## Finding the biaxial strain in the (0001) plane at which BN (wurtzite) reaches a target maximum zone-centre phonon frequency without LO shift

At which biaxial strain in the (0001) plane does the maximum zone-centre phonon frequency without LO shift of BN (wurtzite) reach 1139 cm⁻¹, within 2 cm⁻¹? We answer this with PET-OMat-S calculations in UPET. The available settings are -2.25, -1.5, -0.75 and 0 %. Runs at any other setting are not possible.

The first run, at 0 %, gives 1110 cm⁻¹. The first run already sat at an end of the range and came out too low. So the search can only move in one direction. We try -0.75 % next. It gives 1126 cm⁻¹.

Fit a straight line to the last two points. It predicts the target at about -1.36 %. So we try -1.5 %, which gives 1139 cm⁻¹. The value matches 1139 cm⁻¹ within the tolerance, and no further run is needed.